We search 14 crystals that contain nitrogen for an elastic constant C11 of 167 GPa, allowing 10 GPa. The candidates are calculated one after another with PET-OMat-S, using UPET 0.3.1.

For each candidate the formation energy is already known from earlier calculations:

```
candidate          formation energy (eV/atom)
ZrHf3N4 (I4/mmm)                       −1.810
ZrTiNb2N4 (R3m)                        −1.348
ZrHfN2 (I4_1/amd)                      −1.815
ScIn2N3 (P3m1)                         −0.545
Ni3NCl3 (Pm-3m)                         0.057
Nb3V2N5 (I4/mmm)                       −0.946
ZrTi2Cr2N5 (R3m)                       −1.227
Y2AlN3 (I4/mmm)                        −1.347
Zr2HfN3 (I4/mmm)                       −1.818
Si5PbN8 (I-4)                          −0.606
Ga5AsN4 (R3m)                          −0.282
Zr2Hf2CN3 (R-3m)                       −1.622
SiGe4SnN8 (R3m)                        −0.034
HfVN2 (P-6)                            −1.235
```

In crystals that contain nitrogen, as earlier results show, the elastic constant C11 is mostly lower where the formation energy is higher. This points to which candidate to take.

1. First, Nb3V2N5 is calculated. The result is 441 GPa.
2. This is too high, so the next candidate should have a higher formation energy: Ni3NCl3, with 0.057 eV/atom. It gives 166 GPa.

This crystal meets the target of 167 GPa within the tolerance, so it is the one we wanted.